At which pressure does BN (zinc blende) have a mean nearest-neighbour distance of 1.5573 Å, within 0.0010 Å? To be answered by PBEsol calculations in VASP. Runs are available only at 0, 4, 8 and 16 GPa.

Initial setting 0 GPa, result 1.5622 Å. The result is too high, and pressure usually brings the atoms closer together. That points to 8 GPa, which was run next and gives 1.5518 Å. From a linear fit to the last two runs, target near 3.8 GPa. Closest setting 4 GPa gives 1.5569 Å. The result is close enough to 1.5573 Å. Search ends.